At which biaxial strain in the (100) plane does the minimum direct gap of SnO2 (rutile) reach 1.14 eV, within 0.04 eV? This is determined by calculations with PBEsol in the unnamed plane-wave code. No settings other than -3, -1.5, 0, +1.5 and +3 % can be run.

A first run at 0 % gives 0.92 eV. The value is below the target. A second run at +3 % is made to find the direction and gives 0.64 eV.

By a straight line through the two latest results, the target lies at about −2.4 %. The run at −3 %, nearest to it, gives 1.38 eV. The linear estimate is about −1.1 %. Nearest setting: −1.5 %. Result: 1.11 eV. This falls within the tolerance, so no further settings were tried.

The table below lists each run described above, in the sequence in which it was made.

| strain (%) | minimum direct gap (eV) |
|---|---|
| 0 | 0.92 |
| 3 | 0.64 |
| −3 | 1.38 |
| −1.5 | 1.11 |